**Which of the crystals that contain calcium has the wanted formation energy**

Which of 13 crystals that contain calcium has a formation energy of −0.9558 eV/atom, within 0.0900 eV/atom? The formation energy is calculated with PBEsol in the unnamed code, one candidate at a time.

For the candidates, earlier calculations provide the volume per atom listed here.

```
candidate	volume per atom (Å³)
CaCd2 (P6/mmm)	24.9
SrCaSbI (Pmmm)	34.4
CaV2O6 (C2/m)	14.7
CaCu2Sb2 (P-3m1)	22.2
Ca6Ag6SbAsP4 (P-6)	20.2
CaCu2S2 (I4/mmm)	16.1
Ca3TaO4 (Pm-3m)	12.3
Ca4ZrHf3S12 (Pm)	20.8
Ca4AlGa3Si4H4 (P3m1)	16.5
CaSi2 (R-3m)	21.9
SrCaCd4As4 (C2/m)	24.2
CaIrSi3 (I4mm)	17.1
Ca2TiVO6 (P4/mmm)	11.0
```

In earlier results for crystals that contain calcium, crystals with a larger volume per atom mostly show a higher formation energy, and the candidates are chosen accordingly. The first candidate is Ca4AlGa3Si4H4, with a formation energy of −0.4282 eV/atom. Too high. Next comes Ca3TaO4, whose volume per atom is smaller at 12.3 Å³, and it gives −2.4483 eV/atom. Too low. Next comes CaCu2S2, whose volume per atom is larger at 16.1 Å³, and it gives −0.9070 eV/atom. This is within the tolerance of the target, so this crystal is the one sought.